We want the biaxial strain in the (0001) plane that brings the density of InGaZnO4 (R3m) to 6.015 g/cm³, give or take 0.007 g/cm³. Calculations with PBE, run in VASP, are used to find it. Worth bearing in mind that runs are limited to 0, +0.8, +1.6 and +2.4 %.

First run at 0 %: 6.114 g/cm³. Current result too high. Physically, stretching a crystal usually lowers its density. That points towards +1.6 %, which returns 6.014 g/cm³. This meets the target of 6.015 g/cm³ to within the tolerance, and the search ends.